Which of 11 crystals of space group P-43m that contain tellurium has an effective hole mass of 0.30 mₑ, within 0.01 mₑ? To find out, the effective hole mass is calculated with r2SCAN in VASP, one candidate at a time. Each candidate's band gap has been calculated before. The values are as follows.

| candidate | band gap (eV) |
|---|---|
| Be4TeSe3 | 2.49 |
| Cd4Te3Se | 1.01 |
| MgCd3Te4 | 1.60 |
| Cd4TeSe3 | 0.94 |
| MgMn3Te4 | 1.16 |
| Zn4TeSe3 | 1.57 |
| Mg3BeTe4 | 2.94 |
| Be4Te3Se | 2.37 |
| Mg4Te3Se | 2.72 |
| MgBe3Te4 | 2.52 |
| Zn4Te3Se | 1.57 |

The search is guided by earlier results for crystals of space group P-43m that contain tellurium, in which a larger band gap usually came with a larger effective hole mass. We begin with Cd4Te3Se. Its effective hole mass comes out as 0.21 mₑ. Since the result is too low, the search turns to MgCd3Te4, whose band gap is larger at 1.60 eV. Its result is 0.28 mₑ. The result is too low. Aiming higher, we pick a candidate with a larger band gap, namely Be4Te3Se with 2.37 eV, and obtain 0.30 mₑ. This crystal meets the target, and the search stops here.